Task: find the biaxial strain in the (11-20) plane at which the volume per atom of ZnCu5 (P-3m1) reaches 11.459 Å³, within 0.030 Å³. Calculations with PBEsol in VASP. Runs are available only at -2.4, -1.2, 0, +1.2 and +2.4 %.

First run at -1.2 % gives 11.570 Å³. The result is too high, and stretching a crystal usually gives it more volume. That points to -2.4 %, which was run next and gives 11.445 Å³. That meets the tolerance. No further runs needed. Interpolated setting for exactly 11.459 Å³: about -2.27 %.